This section seeks the pressure at which CdHgTeS (R3m) attains a lattice parameter a of 4.3279 Å, to within 0.0030 Å, using PBEsol as implemented in GPAW. Calculations are available only at 0, 0.5, 1 and 2 GPa, so the answer can be given only in terms of these settings.

At 0 GPa, the initial run produces 4.3585 Å. It is established that pressure usually shortens the lattice parameters. As the value found up to this point is too high, the search continued at 0.5 GPa, where the calculation gave 4.3436 Å. A straight line through the last two runs reaches the target at about 1.03 GPa. The nearest available setting is 1 GPa, which gives 4.3295 Å. This falls within the tolerance around the target of 4.3279 Å, so the search closes after three runs.